For GaN (wurtzite), the aim is to find the strain along [11-20] under uniaxial stress at which the mean nearest-neighbour distance comes to 1.9476 Å, within 0.0005 Å, using PBEsol calculations in Quantum ESPRESSO. Within this work, runs are possible at -1.2, 0, +1.2 and +2.4 % and at no other settings.

The first run, at 0 %, gives 1.9461 Å. It is known that stretching a crystal usually moves its atoms apart. With the present value too low, the next run therefore uses +2.4 %, which yields 1.9489 Å.

The last two runs, joined by a straight line, place the target at about +1.3 %. At +1.2 %, the nearest setting to that, the result is 1.9476 Å. With this value inside the tolerance, the search is complete after three runs.